# ZnSnO2 (Pm): pressure needed for a given lattice parameter b

For ZnSnO2 (Pm), the question is which pressure gives a lattice parameter b of 3.116 Å within 0.010 Å. Each run is an r2SCAN calculation in VASP. The entries for this crystal cover 0, 4, 8 and 16 GPa and no other settings.

A first calculation at 0 GPa yields 3.407 Å. So far the value is too high. It is known that pressure usually shortens the lattice parameters. Accordingly 4 GPa is tried next and yields 3.284 Å. A straight line through the last two runs reaches the target at about 9.5 GPa. The nearest available setting, 8 GPa, gives 3.209 Å. Drawing a straight line through the last two runs puts the target near 13.0 GPa. The closest available setting is 16 GPa, which gives 3.110 Å. The setting 16 GPa meets the target, giving 3.110 Å.